# Dependence of the density of BaZrO3 (I4/mcm) on share of Ba replaced by Ca, with a search for a set value

The question addressed here is at which share of Ba replaced by Ca the density of BaZrO3 (I4/mcm) equals 5.39 g/cm³ to within 0.08 g/cm³. Calculations with SevenNet-l3i5+D3(BJ) in SevenNet are used to answer it. The available runs are restricted to the settings 0, 25, 50, 75 and 100 %.

The search starts at 75 %, where the result is 4.90 g/cm³. The value is too low, but one run alone does not indicate the direction of change, so a second run follows at 25 %, giving 5.70 g/cm³. A linear estimate from the last two runs places the target near 44 %. The closest setting available, 50 %, yields 5.35 g/cm³. This meets the target within the tolerance, and the search is concluded.